**Looking for the biaxial strain in the (100) plane that gives LaCeCd3Pb3 (P-4m2) the wanted density**

At which biaxial strain in the (100) plane does the density of LaCeCd3Pb3 (P-4m2) come to 9.57 g/cm³, give or take 0.02 g/cm³? We answer this with r2SCAN runs in VASP. The available settings are limited to -2.4, -1.2, 0, +1.2 and +2.4 %, and the answer must be sought among these.

The first run, at 0 %, gives 9.46 g/cm³. The value so far is too low. Since stretching a crystal usually lowers its density, the next run uses −1.2 %, which gives 9.58 g/cm³. Close enough to 9.57 g/cm³, so we're done.